Using PBE in the unnamed code, I calculated the elastic constant C33 for one candidate at a time, to find which of 12 crystals that contain lithium reaches 100 GPa within 6 GPa. From earlier calculations, the formation energy of every candidate is already known. The values are as follows.

```
candidate            formation energy (eV/atom)
LiInAg6O4 (R-3m)                        −0.3408
Li4CdP2 (R-3m)                          −0.5584
LiBiO3 (R-3c)                           −1.1755
Li2NbBiO6 (R-3)                         −1.8574
NaLiTaNbO6 (R3)                         −2.5897
Li2MgZnAg4 (R-3m)                       −0.2148
Na4LiH5 (I4/mmm)                        −0.2086
Li2CdSiTe4 (I-4)                        −0.5327
Sr3LiTaO6 (R-3c)                        −2.8242
Na3LiNb2Sb2O12 (R3)                     −2.0135
Li2ZnSeO (P4/mmm)                       −1.3039
Li2MnCoP2 (P-4m2)                       −0.6861
```

To choose the next candidate, I relied on earlier results for crystals that contain lithium: those with a higher formation energy mostly show a lower elastic constant C33.

Starting with Li2MnCoP2, I obtained an elastic constant C33 of 114 GPa. As the value was too high, I moved to Li2CdSiTe4, whose formation energy of −0.5327 eV/atom is higher. It gave 35 GPa. To bring the value up, the next crystal needed a lower formation energy. I took Li4CdP2, with −0.5584 eV/atom, and the result was 98 GPa. This is the crystal sought. The search took three runs in total.